I search for the thickness of a hydrogen-capped film with (111) faces that gives Si (diamond) a band gap of 0.864 eV, within 0.010 eV. The runs use PBEsol in GPAW 26.7.0. The available runs cover 9.4, 12.6, 15.7 and 18.8 Å, with nothing in between.

I start at 9.4 Å and get 1.007 eV. The first run was made at an extreme of the available settings, and the value obtained was too high. Only the settings on one side therefore remain, and 15.7 Å is taken next. It gives 0.777 eV. The results at 9.4 Å and 15.7 Å lie on either side of the target, so 12.6 Å is next. It gives 0.863 eV. With 0.863 eV at 12.6 Å, the target is met after three runs.